This search goes through 10 crystals that contain tungsten to find one with a density of 6.72 g/cm³ within 0.30 g/cm³. Candidates are calculated one by one using PET-OMat-S in UPET 0.3.1. We already know the mean atomic mass of all candidates. Here it is:

| candidate | structure | mean atomic mass (u) |
|---|---|---|
| NbW2C3 | P-6m2 | 82.77 |
| HfWC2 | P-6m2 | 96.59 |
| WMo4 | I4/m | 113.53 |
| NbNiWSi6 | I4mm | 55.99 |
| TaW | CsCl type | 182.39 |
| TaNbW2S8 | Cmmm | 74.83 |
| Ti3Al2W3C4 | P3m1 | 66.43 |
| TaCo6W | P-6m2 | 89.80 |
| NaW3O9 | P6/mmm | 55.27 |
| WP2 | P-6m2 | 81.93 |

Among crystals that contain tungsten, a higher mean atomic mass mostly goes with a higher density, according to earlier results. That helps us decide which candidate to try.

Our first candidate, Ti3Al2W3C4, gives a density of 8.94 g/cm³. To bring the result down, we choose NaW3O9, whose mean atomic mass of 55.27 u is lower. Its result is 6.31 g/cm³. A straight line through the last two results puts the target at a mean atomic mass of about 57.01 u. Among the remaining candidates, NbNiWSi6 comes nearest (55.99 u), and it gives 6.80 g/cm³. This is the one we were looking for, found after three runs.